The task is to find which of 13 crystals that contain silicon has a density of 6.490 g/cm³, within 0.200 g/cm³. We calculate the density one candidate at a time with PET-OMat-S in UPET.

The table below lists the known mean atomic mass of each candidate.

| candidate | structure | mean atomic mass (u) |
|---|---|---|
| Cd2SiSnO6 | R3 | 46.8 |
| FeAuSi2 | Pmn2_1 | 77.2 |
| VMoSi2 | Cmmm | 50.8 |
| HfMoSi | half-Heusler | 100.8 |
| Fe4Si3Pb | R3 | 64.4 |
| HfTiCo2Si2 | P2_1/m | 66.7 |
| Si5SnC6 | C2 | 27.6 |
| ZrTi2PdSi4 | Pmmm | 50.7 |
| FeMoSi2 | P2_1 | 52.0 |
| MoSiGe | Cmcm | 65.6 |
| ZrTiSi4 | Amm2 | 41.9 |
| Si3Ge2C3 | Cmm2 | 33.2 |
| Si8SnC3 | C222 | 31.6 |

The choice draws on earlier results for crystals that contain silicon: where the mean atomic mass is higher, the density is mostly higher as well.

We start with ZrTiSi4, which gives 4.457 g/cm³. The value undershoots, so we select Fe4Si3Pb, whose mean atomic mass of 64.4 u is higher. This gives 8.176 g/cm³. A straight line through the last two results puts the target at a mean atomic mass of about 54.2 u. The closest remaining candidate is FeMoSi2, at 52.0 u, and it gives 6.668 g/cm³. This crystal satisfies the target of 6.490 g/cm³ within the tolerance, and the search closes after three runs.